## Matching a required c-axis Drude plasma energy within crystals of space group I4/mmm

We calculate the c-axis Drude plasma energy of 10 crystals of space group I4/mmm one by one with r2SCAN in the unnamed plane-wave code until one lands within 0.20 eV of 4.31 eV. We relax all structures with PBEsol before these calculations. Earlier calculations supply the Fermi velocity for every candidate. The table collects these values.

| candidate | mean Fermi velocity (×10⁵ m/s) |
|---|---|
| Ti2InCu | 3.6 |
| Ti2AlPt | 3.6 |
| RbSe2 | 2.9 |
| HfF2 | 3.8 |
| RbS2 | 2.6 |
| RbO2 | 1.1 |
| YC2 | 9.7 |
| LuC2 | 10.6 |
| RbN2 | 3.4 |
| LaC2 | 7.7 |

Among crystals of space group I4/mmm, those with a higher Fermi velocity mostly have a higher c-axis Drude plasma energy, according to earlier results. We use this to choose the next candidate.

1. We start with RbSe2, which gives 4.10 eV.
2. The value undershoots, so we select RbN2, whose Fermi velocity of 3.4 ×10⁵ m/s is higher. This gives 4.31 eV.

This crystal fits the target of 4.31 eV, and the search stops here.